We seek the biaxial strain in the (001) plane that brings the volume per atom of ZrTiGe (Cmcm) to 18.576 Å³. The tolerance is 0.060 Å³. Calculations use PBEsol in SIESTA 5.4.2. Calculations are available only at -2.4, -1.2, 0, +1.2 and +2.4 %.

A first run at +1.2 % yields 18.275 Å³.

Because stretching a crystal usually gives it more volume, a result that is too low points to +2.4 %. That setting gives 18.566 Å³.

The result lies within the tolerance. The search ends after two runs.